Controlling the mean nearest-neighbour distance of AlGa3S6 (R3) through the share of Ga replaced by In

We searched for the share of Ga replaced by In that brought the mean nearest-neighbour distance of AlGa3S6 (R3) to 2.473 Å, within 0.005 Å, using r2SCAN calculations performed with VASP 6.6.1. The grid of settings comprised 0, 33.3, 66.7 and 100 % only.

Starting at 0 %, we obtained 2.382 Å.

Since the result from the extreme setting used first was too low, all remaining candidates lay on one side of it. The run with 66.7 % followed and yielded 2.421 Å.

Since the previous step was in the correct direction but too small, a run at 100 %, further along, was carried out. It yielded 2.474 Å.

This agreed with the target of 2.473 Å within the tolerance, and no more runs were needed after three runs.